HSE06@PBE calculations in GPAW are used to find at which biaxial strain in the (0001) plane the band gap of W2TeSe3 (P3m1) equals 1.12 eV, within 0.02 eV. rev-vdW-DF2 was used beforehand to relax the crystal structures. The accessible settings are limited to 0, +1, +2 and +3 %, and no intermediate values can be run.

The search starts at 0 %, which gives 1.26 eV. With the first run at the end of the available range and its result too high, all remaining candidates lie on one side. +2 % is tried next and gives 1.12 eV. Here the result falls within the tolerance, which concludes the search.